### Searching crystals that contain tin for a wanted effective electron mass

Which of 12 crystals that contain tin has an effective electron mass of 0.40 mₑ, within 0.02 mₑ? We calculate the effective electron mass for one candidate at a time with PW91 in SIESTA. Before these calculations, the structures were relaxed with a different method, PBEsol. Before starting, we gather the minimum direct gaps of the candidates from earlier calculations, as shown in the table below.

| candidate | minimum direct gap (eV) |
|---|---|
| SiSn2CO8 (P3m1) | 1.13 |
| Si4SnC5 (R3m) | 2.68 |
| SnSiO4 (C222_1) | 3.01 |
| Sr2TiSnO6 (Pmm2) | 2.91 |
| Si3GeSn2 (I-4m2) | 0.32 |
| SiGe2SnO8 (Imm2) | 1.56 |
| MgCdSnO3 (P3m1) | 0.74 |
| SiGe4SnN8 (R3m) | 1.54 |
| Si3SnC4 (Cm) | 2.37 |
| SrZr2SnO6 (Pmm2) | 3.06 |
| TiSiSn2O8 (P3m1) | 2.89 |
| Hf2NiPtSn2 (R3m) | 1.14 |

Within crystals that contain tin, earlier results show the minimum direct gaps and effective electron masses mostly rising together, with a larger minimum direct gap usually meaning a larger effective electron mass. This is what guides our choice.

For the first candidate, Sr2TiSnO6, the calculation gives 1.17 mₑ.

Too high, so we move to a smaller minimum direct gap and try Si3GeSn2 (0.32 eV). Its result is 0.06 mₑ.

Drawing a straight line through the last two points, we expect the target at a minimum direct gap of roughly 1.11 eV. SiSn2CO8, with 1.13 eV, is nearest among those left. Its result is 0.42 mₑ.

With this result inside the tolerance, the search has found its crystal after three runs.